At which biaxial strain in the (100) plane does the minimum direct gap of TaNbO5 (P2/m) come to 1.84 eV, within 0.01 eV? Calculations with PBEsol in VASP are used to answer this. Only the following settings can be computed: -1, -0.5, 0, +0.5 and +1 %.

The initial run is at 0 %. It gives 1.81 eV.

Too low so far. To find out which way to go, a second run is made at +1 %, with the result 1.73 eV.

The last two runs define a straight line that meets the target at about −0.38 %. Running at the nearest available setting, −0.5 %, gives 1.84 eV.

This meets the target within the tolerance. The search ends after three runs.